**Finding the share of P replaced by As that gives GaPO4 (P3_121) a chosen band gap**

For GaPO4 (P3_121), the band gap depends on the share of P replaced by As. We look for the setting that gives 3.36 eV, within 0.07 eV, using PBEsol in Quantum ESPRESSO. Not every setting can be computed. The runs are limited to 0, 33.3, 66.7 and 100 %.

A first calculation at 0 % gives 4.57 eV.

The first setting tried was the outermost one available. The value it produced was too high. Only one direction is left open. The next run uses 33.3 % and returns 3.72 eV.

The change helped, yet the target is still ahead. The next run, at 66.7 %, yields 3.37 eV.

This is within the tolerance of the target, so the search ends after three runs.